Which of 11 crystals of 5 elements has a formation energy of −1.9269 eV/atom, to within 0.0700 eV/atom? To answer this, the formation energy is calculated candidate by candidate with PBEsol, using VASP.

The starting point is the volume per atom of the candidates, taken from earlier calculations and given in the following table.

```
candidate             volume per atom (Å³)
Co2NiPtSi2Ge2 (P4mm)                  12.6
K2Li8NbVO10 (P1)                      10.6
Ti2Al5CoCuIr (Pm)                     13.8
BaCaGe2H4O8 (I-4)                     11.4
Li4Cd2SiGeO8 (Pm)                     11.3
Ba2SrAl3Si3H3 (R3)                    19.7
Zn2Hg2Te2SeS (Pmm2)                   27.3
Al3Ga3SbAs3P2 (Cm)                    22.8
ZnSnPb6Te5Se3 (Amm2)                  30.0
SrCaFeBiO6 (F-43m)                    13.1
LiCuHgPbTe4 (I-4)                     31.6
```

Earlier results for crystals of 5 elements show that those with a larger volume per atom mostly also have a higher formation energy, and this guides the choice of the next candidate.

The first candidate is Zn2Hg2Te2SeS, for which the formation energy comes out as −0.3225 eV/atom. The result is above the target, so we continue with Li4Cd2SiGeO8, a candidate with a smaller volume per atom (11.3 Å³), and obtain −2.0460 eV/atom. The straight line through the last two results hits the target near 12.4 Å³ in volume per atom. Of the crystals left, Co2NiPtSi2Ge2 is nearest, with 12.6 Å³. It comes out at −0.3688 eV/atom. By a straight line through the last two results, the target lies near a volume per atom of 11.4 Å³. BaCaGe2H4O8 comes closest among the rest (11.4 Å³) and gives −1.9275 eV/atom. That agrees with the target of −1.9269 eV/atom closely enough, so this is the crystal in question, and the search stops.